**Determination of the share of Sr replaced by Ba at which Sr3Zr2Nb2O12 (R-3m) attains a specified density**

The question considered is which share of Sr replaced by Ba brings the density of Sr3Zr2Nb2O12 (R-3m) to 5.16 g/cm³, with a tolerance of 0.04 g/cm³. It is answered by PBEsol calculations in Quantum ESPRESSO. Calculations are available only at the following settings: 0, 33.3, 66.7 and 100 %.

A first calculation at 33.3 % gives 5.43 g/cm³. The value is higher than required. A second run, at 100 %, is needed to see which way it changes, and it gives 5.91 g/cm³. The direction of the last step was wrong, so 0 % is tried next, with a result of 5.18 g/cm³. This value lies within the tolerance of the target, and the search stops after three runs.